Locating the biaxial strain in the (001) plane at which Ge2CO2 (I-4m2) attains a given minimum direct gap

Calculations with PBE+D3(BJ) in VASP 6.6.1 are used to locate the biaxial strain in the (001) plane at which the minimum direct gap of Ge2CO2 (I-4m2) reaches 1.525 eV to within 0.007 eV. Runs are limited to -2.4, -1.6, -0.8 and 0 %, and no intermediate settings are available.

The initial calculation at −2.4 % yields 1.566 eV. At the extreme setting used first, the value was too high. Settings on one side are therefore the only ones left, and −1.6 % was tried next. It gave 1.524 eV. The deviation from the target is now within the tolerance. In all, two runs were made. Between the runs, the value 1.525 eV itself would correspond to roughly −1.619 %.